At what strain along [010] under uniaxial stress does the minimum optical phonon frequency of WMo3 (Cmmm) reach 95.6 cm⁻¹, within 0.7 cm⁻¹? We answer this with PBEsol calculations in CP2K. Runs are limited to -4.5, -3, -1.5 and 0 %, and no intermediate settings are available.

A first calculation is made at 0 % and gives 103.4 cm⁻¹.

At the extreme setting used first, the value was too high. Settings on one side are therefore the only ones left, and −3 % was tried next. It gave 97.1 cm⁻¹.

The last step went the right way but not far enough, so the next run is at −4.5 %, further on. It gives 93.4 cm⁻¹.

None of the available settings gives a result within the tolerance of the target value. The target, 95.6 cm⁻¹, lies between the results for −4.5 % and −3 %, which are adjacent settings. The closest result is 97.1 cm⁻¹, for −3 %, and a straight line between the two results meets the target at about −3.6 %.

For reference, every run discussed so far is summarised below, in the order in which it was made.

| strain (%) | min. optical phonon at Γ (cm⁻¹) |
|---|---|
| 0 | 103.4 |
| −3 | 97.1 |
| −4.5 | 93.4 |